## Searching crystals that contain magnesium for a given minimum direct gap

Which of these 12 crystals that contain magnesium has a minimum direct gap of 3.48 eV, within 0.20 eV? The minimum direct gap is calculated with HSE06 in VASP, one candidate at a time. Each crystal structure had first been relaxed with r2SCAN, and these calculations build on that. The table below gives the known mean atomic mass for each candidate.

| candidate | structure | mean atomic mass (u) |
|---|---|---|
| Mg3SeS2 | Cm | 36.0 |
| Mg2Zn2CdTe5 | Imm2 | 93.0 |
| MgCdO2 | Pmmn | 42.2 |
| MgSc2GeO6 | P2_1/c | 28.3 |
| Mg5Zn2O7 | Immm | 26.0 |
| Mg2GaCuSe4 | I-42m | 62.2 |
| Mg2TiSnO6 | Pmm2 | 31.1 |
| Mg2C | antifluorite | 20.2 |
| KMgF3 | cubic perovskite | 24.1 |
| MgCd2Se2S | P3m1 | 73.2 |
| MgZn3S4 | P-43m | 43.6 |
| MgCu2SiSe3S | Cm | 56.1 |

Among crystals that contain magnesium, a higher mean atomic mass has mostly gone with a smaller minimum direct gap in earlier results. That is a useful guide for picking the next candidate.

The first crystal calculated is MgCu2SiSe3S. Its minimum direct gap is 2.24 eV. Since the result is below the target, a crystal with a lower mean atomic mass comes next. MgZn3S4, at 43.6 u, gives 3.58 eV. This is the crystal that was being looked for, so the search ends here.